**Searching point defects in crystals that contain arsenic for a given change in volume per atom**

Task: among 12 point defects in crystals that contain arsenic, identify one whose change in volume per atom is 1.34 % to within 0.20 %. The change in volume per atom is obtained with GFN1-xTB calculations in tblite, one crystal at a time. We begin with the distance to the site's neighbours of each candidate, known from earlier calculations.

| candidate | crystal structure | defect | mean distance to neighbours (Å) |
|---|---|---|---|
| Al2Ga2As3P | P-4m2 | Si-doped, +0.5% biaxial strain in the (001) plane, cell of 32 atoms | 2.345 |
| AlGa7As8 | Pm | Te-doped, cell of 32 atoms | 2.747 |
| Al5GaAsP5 | Cm | 10% S | 2.433 |
| In5As3P2 | Imm2 | Hg-doped, cell of 30 atoms | 2.623 |
| In2AsP | R3m | S-doped, cell of 28 atoms | 2.603 |
| AlGa2As3 | Cm | Ge-doped, cell of 24 atoms | 2.624 |
| GaIn4As3P2 | R3m | 25% Te | 2.864 |
| Al4As3P | Amm2 | 5.56% C | 2.050 |
| Al2AsP | P-4m2 | 25% S | 2.376 |
| Al4AsP3 | Amm2 | Te-doped, −1.2% biaxial strain in the (001) plane, cell of 32 atoms | 2.634 |
| Al3Ga4As7 | Cm | Be-doped, cell of 28 atoms | 2.326 |
| Al2Ga3As5 | Cm | P-doped, cell of 30 atoms | 2.408 |

In earlier results for point defects in crystals that contain arsenic, the distance to the site's neighbours and change in volume per atom mostly rise together, a larger distance to the site's neighbours going with a larger change in volume per atom. This shapes the choice.

The first candidate is P-doped Al2Ga3As5. Its change in volume per atom comes out at -0.43 %.

Since the value falls short of the target, we choose a larger distance to the site's neighbours: Hg-doped In5As3P2 (2.623 Å), which gives -0.41 %.

The result is too low, so a crystal with a larger distance to the site's neighbours comes next: GaIn4As3P2 with 25% Te, with a distance to the site's neighbours of 2.864 Å. It gives 3.42 %.

A straight line through the last two results puts the target at a distance to the site's neighbours of about 2.733 Å. Of those left, Te-doped AlGa7As8 is nearest (2.747 Å) and gives 2.76 %.

Above target, so the next candidate has a smaller distance to the site's neighbours. This is Ge-doped AlGa2As3, at 2.624 Å, giving 1.22 %.

This is the crystal we were looking for, so the search ends here.